Finding the biaxial strain in the (001) plane at which SnSiO4 (Cmmm) reaches a target minimum direct gap

For SnSiO4 (Cmmm), the biaxial strain in the (001) plane giving a minimum direct gap of 3.394 eV within 0.030 eV is located with r2SCAN calculations in the unnamed plane-wave code. Computations were restricted to -3, -2, -1 and 0 %.

The first run, at -1 %, gives 3.200 eV. Too low, but with one run the direction is unknown. A second run at -2 % gives 3.383 eV. The target of 3.394 eV is thus met within tolerance, after two runs.